## Finding the biaxial strain in the (10-10) plane at which GaAlN2 (P3m1) reaches a target minimum direct gap

At which biaxial strain in the (10-10) plane does the minimum direct gap of GaAlN2 (P3m1) reach 2.75 eV, within 0.01 eV? We answer this with PBE calculations in VASP. You can only run the calculation at the following settings: -2.4, -1.6, -0.8 and 0 %.

Starting at 0 %, we obtain 2.60 eV. With -0.8 %, the next run gives 2.66 eV. This is the only direction left, because the first run used the last setting at one end of the range and its value was too low.

The result moved the right way without reaching the target. A run further on, at -2.4 %, gives 2.75 eV. The result is within the tolerance, and the search is finished after three runs.